**Target density: a search over crystals that contain vanadium**

Which of 14 crystals that contain vanadium has a density of 5.23 g/cm³, within 0.20 g/cm³? The density is calculated one candidate at a time with PBEsol in GPAW 26.7.0.

We already have the mean atomic mass for every candidate, as follows.

```
candidate	structure	mean atomic mass (u)
TiNb2VSe8	C2/m	76.37
TiVSiC	R3m	34.73
HfVO4	P-42_1m	48.90
V3ZnCu3Pd	P4mm	64.41
VMoSi2	Pmmm	50.77
Ta2VN3	P-6m2	75.81
LaVO3	Imma	47.57
LuYV2O8	I-4m2	41.15
V2In	I4/mmm	72.23
VCo2Si6	P-3m1	37.48
VPd2	Immm	87.93
NbVGa6	C2/m	70.27
LiVSe2	R-3m	53.96
V2O5	C2/c	25.98
```

For crystals that contain vanadium, a higher mean atomic mass mostly goes with a higher density. The choice of candidate follows this.

The first candidate is NbVGa6. Its density comes out at 7.78 g/cm³. The value is above the target, so we pick a lower mean atomic mass. VMoSi2 has 50.77 u and gives 6.29 g/cm³. A linear estimate from the last two results gives a mean atomic mass of about 36.90 u. The closest remaining candidate is VCo2Si6 (37.48 u), which gives 4.63 g/cm³. The linear estimate for the mean atomic mass is about 42.28 u. LuYV2O8 comes closest among the remaining candidates, at 41.15 u. Result: 5.31 g/cm³. This crystal is the one that was looked for.